The question addressed here is at which biaxial strain in the (001) plane the density of MgAgSb (half-Heusler) reaches 6.049 g/cm³, within 0.009 g/cm³. It is answered by PBEsol calculations in SIESTA. The available runs are restricted to -1.2, 0, +1.2 and +2.4 %, and no intermediate settings can be computed.

Starting at 0 %, the calculation returns 6.075 g/cm³. The current value is too high. It is known that stretching a crystal usually lowers its density. The search therefore moves to +2.4 %, which yields 5.982 g/cm³. A linear estimate from the last two runs gives about +0.7 %. Since +1.2 % is the nearest available setting, it is used next, yielding 6.028 g/cm³. No available setting meets the tolerance. The neighbouring settings 0 % and +1.2 % bracket the target of 6.049 g/cm³, and of these +1.2 % comes closest, with 6.028 g/cm³. Interpolating linearly between them gives an estimate of about +0.7 %.